We look for the biaxial strain in the (0001) plane that brings the volume per atom of GaInSb2 (R3m) to 32.11 Å³, within 0.10 Å³, calculating each setting with PET-OMat-S in UPET. Only the settings -2.4, -1.2, 0, +1.2 and +2.4 % are available, so the search is limited to these values.

First setting: 0 %. Result: 33.31 Å³.

The current value is too high. From physics, stretching a crystal usually gives it more volume. That points us to -2.4 %, and the run gives 32.15 Å³. The result matches the target within the tolerance, so we stop here.